In search of the right biaxial strain in the (100) plane: the band gap of BaSrZr2O6 (Amm2)

For BaSrZr2O6 (Amm2), I searched for the biaxial strain in the (100) plane that sets its band gap to 3.918 eV, within 0.006 eV, using SCAN in VASP 6.6.1. The atomic positions and cells had been relaxed with PBEsol before I ran these calculations. Only the following settings could be computed: -3, -1.5, 0, +1.5 and +3 %.

The first calculation, at +1.5 %, comes out at 3.855 eV.

Since the value is too low and one run cannot show the direction, I added a run at +3 %. It gives 3.918 eV.

Since this is within the tolerance, there was no need for another run.